**ScGaIn2O6 (R3): search over biaxial strain in the (0001) plane for a target band gap**

Aim of this series: the biaxial strain in the (0001) plane giving ScGaIn2O6 (R3) a band gap of 2.455 eV within 0.030 eV, found from runs with PBE in Quantum ESPRESSO. Runs were possible only at -3, -1.5, 0, +1.5 and +3 %.

First run at 0 %: 2.263 eV. Since the value was too low and one run gave no direction, the next run was placed at -1.5 %. Result: 2.383 eV. A straight line through the last two runs reached the target at about -2.4 %. The nearest available setting was -3 %, which gave 2.470 eV. This result was close enough to the target of 2.455 eV, within the tolerance, and the search was finished.